Among 12 crystals of three elements, the search is for a crystal with a Fermi velocity of 2.7 ×10⁵ m/s, allowing 0.3 ×10⁵ m/s. Each candidate's Fermi velocity is computed in turn with rSCAN in GPAW. Each candidate's volume per atom is known from earlier work of this kind and is shown in the following table.

```
candidate	structure	volume per atom (Å³)
NbMnRu2	Heusler	14.74
Li2AlPt	F-43m	13.70
Ti2ZnPd	P4/mmm	15.42
LiPd2Pb	Heusler	16.70
Al2WMo	C2/m	15.15
Li2AlAg	F-43m	15.48
NiMoSi	half-Heusler	14.43
LuCdSn	half-Heusler	26.12
ZnAlCo	half-Heusler	14.53
V2GeC	R3m	11.70
LiIn2Rh	Heusler	16.96
Mg2CuGe	F-43m	17.05
```

Earlier results for crystals of three elements show that those with a larger volume per atom mostly also have a higher Fermi velocity, and this guides the choice among the candidates. Beginning with LiIn2Rh, the Fermi velocity is found to be 9.5 ×10⁵ m/s. Too high, then. Moving to a smaller volume per atom leads to V2GeC (11.70 Å³), for which the calculation returns 2.9 ×10⁵ m/s. That matches the target of 2.7 ×10⁵ m/s, so this crystal is the one being looked for.